Target: a density of 5.94 g/cm³ for BaMnO3 (R3m), within 0.02 g/cm³. Parameter: biaxial strain in the (0001) plane. Method: PBEsol in VASP 6.6.1. Calculations are available only at the following settings: 0, +1.5, +3 and +4.5 %.

Run 1 at 0 % gives 6.38 g/cm³. The last value is too high. Because stretching a crystal usually lowers its density, the search moves to +3 %. The result there is 6.09 g/cm³.

A linear estimate from the last two points puts the target near +4.6 %. The run at +4.5 %, the closest available setting, gives 5.95 g/cm³. This meets the target of 5.94 g/cm³ within the tolerance, and the search stops here.